In this section I look for the strain along [010] under uniaxial stress that brings the transverse strain of Mg2Zn3CdO6 (Cm) to -1.155 %, within 0.100 %, with calculations done in SevenNet at the SevenNet-0+D3(BJ) level. Only the settings -3, -1.5, +1.5 and +3 % were available for the runs.

I started with a run at -1.5 %, which gives 0.540 %. It is known that a crystal that is stretched in one direction usually shrinks across it. As the current value was too high, this pointed towards +1.5 %, and that run returned -0.558 %. Drawing a straight line through the last two results, the target would be reached at about +3.1 %. The closest setting available is +3 %, and it gives -1.140 %. Since this result lies within the tolerance, the search was complete after three runs.